Finding the pressure at which KZnF3 (cubic perovskite) reaches a target Debye temperature

At which pressure does KZnF3 (cubic perovskite) attain a Debye temperature of 480.7 K within 3.0 K? I address this question with PBEsol in VASP 6.6.1. Calculations were feasible at 0, 3, 6 and 12 GPa and at no other setting.

The initial run at 0 GPa gives a value of 423.6 K. My first result, obtained at one limit of the settings, was below the target. With only one direction left to explore, I ran 3 GPa next and obtained 441.6 K. A linear estimate from the last two points gives about 9.5 GPa. I therefore run at 12 GPa, the nearest available setting, and get 482.5 K. This is close enough to 480.7 K to meet the tolerance, and I stopped there.